### Finding the pressure that gives HfMoO5 (C2) a target lattice parameter c

Goal of this workflow: a lattice parameter c of 5.46 Å (within 0.01 Å) for HfMoO5 (C2), reached by adjusting the pressure. Each run is a PBEsol calculation in VASP. The set of settings that can be run is fixed to 0, 2, 4 and 8 GPa.

Running at 0 GPa first, we obtain 5.55 Å. We know that pressure usually shortens the lattice parameters. With the current value too high, the workflow steps to 2 GPa and obtains 5.53 Å.

From the last two runs, a linear estimate lands at about 9.0 GPa. The closest setting we have is 8 GPa. There the value is 5.45 Å. The result falls within the tolerance, which completes the search.